Which of the films that contain oxygen has the wanted ionisation energy

Among 11 films that contain oxygen, I look for one with an ionisation energy of 6.45 eV, within 0.20 eV, calculating one candidate at a time with r2SCAN in GPAW.

From earlier calculations, the candidates have the following values of band gap.

```
candidate	crystal structure	film	band gap (eV)
NaNO2(110)	Imm2	14.8 Å	2.79
ScNbO4(001)	P2/c	5.1 Å	3.25
TaNbO5(010)	P2_1/m	5.7 Å	2.74
TiGeO4(100)	I-4m2	7.4 Å	3.41
SiGeO4(010)	Cmmm	12.3 Å	3.08
Ag4WO4(001)	I4/mmm	7.3 Å	0.15
HfO2(100)	P4_2/nmc	7.1 Å	4.25
In2O3(0001)	R-3c	9.7 Å	1.92
LuYO3(11-20)	P3m1	5.5 Å	2.57
ZrGeO4(001)	I4_1/a	7.9 Å	4.49
Y2O3(010)	Pccn	18.2 Å	2.44
```

I let earlier results for films that contain oxygen guide the choice. In those, the ionisation energy is mostly higher where the band gap is larger.

My first calculation is for ScNbO4(001) and gives 7.10 eV. That is too high, so I take a crystal with a smaller band gap next: TaNbO5(010), whose band gap is 2.74 eV. It gives 6.45 eV. It falls within the tolerance, so this crystal is the one, found after two runs.